Calculations with PET-OMat-S in UPET were used to find the pressure giving CoNi2WO6 (R3) a change in volume per atom of −3.532 %, within 0.200 %. No runs were possible between or beyond the listed settings, which were 2, 4, 6 and 8 GPa.

The run at 2 GPa came first and gave −1.225 %. After the first run at an extreme setting gave a value that was too high, the search was limited to settings on one side. The result for 6 GPa was −3.445 %. This was close enough to −3.532 %, and the search was closed after two runs.